## Searching crystals that contain hafnium for a target formation energy

I looked for a crystal among 10 crystals that contain hafnium with a formation energy of −2.5403 eV/atom, give or take 0.0900 eV/atom. Each candidate was calculated in turn with PBEsol in VASP 6.6.1. From earlier calculations I have the mean nearest-neighbour distance for every candidate:

| candidate | mean nearest-neighbour distance (Å) |
|---|---|
| HfPtSn (half-Heusler) | 2.782 |
| Hf2CO6 (C222) | 1.624 |
| HfSi3C4 (R3m) | 1.920 |
| YHf2 (R-3m) | 3.093 |
| Hf2Ni8AsP3 (Amm2) | 2.290 |
| Hf2AlC (R-3m) | 2.431 |
| Hf3Zn (Pmm2) | 2.964 |
| ZrHf7Si8 (Pmmm) | 2.712 |
| ZrHfIn2 (Pmc2_1) | 2.841 |
| HfHgO3 (R32) | 2.085 |

Earlier results for crystals that contain hafnium show that those with a larger mean nearest-neighbour distance mostly have a higher formation energy. I used this to guide the choice. The first candidate is HfPtSn, and its formation energy comes out as −0.2564 eV/atom. Too high. I moved to Hf2CO6, whose mean nearest-neighbour distance is smaller at 1.624 Å, and got −2.5539 eV/atom. That matches the target of −2.5403 eV/atom within the tolerance, so this crystal is the one, found after two runs.